The question here is at which biaxial strain in its plane the ionisation energy of BiSbTeSe2 (single layer) reaches 5.77 eV, within 0.01 eV. Calculations with PBE in GPAW 26.7.0 are used to answer it. Calculations are available only at the following settings: 0, +1, +2 and +3 %.

Starting at +3 %, the result is 5.84 eV. Starting at the limit of the range, the first run gave too high a value. The remaining settings all lie on one side of it. Of these, +2 % comes next. Its run gives 5.77 eV. This is close enough to 5.77 eV to end the search, which took two runs in total.